Strain along [100] under uniaxial stress as a control on the Fermi velocity of ZrHfN2 (P4/mmm)

The aim here is to find the strain along [100] under uniaxial stress at which ZrHfN2 (P4/mmm) attains a Fermi velocity of 10.06 ×10⁵ m/s, to within 0.01 ×10⁵ m/s. The Fermi velocity is computed with PBEsol in Elk. Before these calculations, the crystal structures had been relaxed with r2SCAN. Calculations are available only at the following settings: -2, -1, 0, +1 and +2 %.

At 0 %, the initial run returns 10.04 ×10⁵ m/s. The value lies below the target. Since one run alone cannot show the direction, we try +2 % next and obtain 9.98 ×10⁵ m/s. The last two runs, joined by a straight line, point to roughly -0.7 %. At -1 %, the closest setting available, the value is 10.06 ×10⁵ m/s. This meets the target of 10.06 ×10⁵ m/s within the tolerance, which concludes the search after three runs.